The target is a volume per atom of 15.154 Å³ for B2SbAs (P-4m2), with a tolerance of 0.070 Å³. The setting varied is pressure. Each run is a PET-OMat-S calculation in UPET. Only 0, 4, 8 and 12 GPa can be used as settings.

At 0 GPa, the first result is 16.153 Å³.

A value that is too high calls for a change of setting. It is known that pressure lowers the volume per atom. This points to 8 GPa. With 8 GPa, the value is 15.132 Å³. That meets the target. The answer is 8 GPa, with 15.132 Å³.